Selecting, from crystals that contain carbon, a crystal of given effective hole mass

Which of 10 crystals that contain carbon has an effective hole mass of 0.245 mₑ, within a tolerance of 0.050 mₑ? To answer this, the effective hole mass of individual candidates is calculated in turn with r2SCAN in VASP 6.6.1.

Values of the minimum direct gap, obtained in earlier calculations, are available for all candidates and are given below.

| candidate | structure | minimum direct gap (eV) |
|---|---|---|
| SrAs2C | R-3m | 1.017 |
| Al2CO | R-3m | 1.221 |
| Ti3Si5C8 | P-4 | 1.319 |
| Al3Ga5C6 | Pm | 1.357 |
| SiCO4 | P321 | 6.570 |
| Sc2H2C | I-4m2 | 1.770 |
| Ga4SeC2S | I-4 | 1.779 |
| Y2H2C | I-4m2 | 1.528 |
| CsAuC2N2 | R-3 | 3.749 |
| Ge2C3 | R-3m | 0.381 |

The choice of candidates draws on earlier results for crystals that contain carbon, which indicate that a larger minimum direct gap mostly goes together with a larger effective hole mass. As the first candidate, Al3Ga5C6 is calculated, yielding an effective hole mass of 0.452 mₑ. Since the result exceeds the target, the next candidate is chosen with a smaller minimum direct gap. This is SrAs2C, with a minimum direct gap of 1.017 eV, and its calculation yields 0.256 mₑ. The deviation from the target lies within the tolerance. This crystal is accordingly the one sought, found after two runs.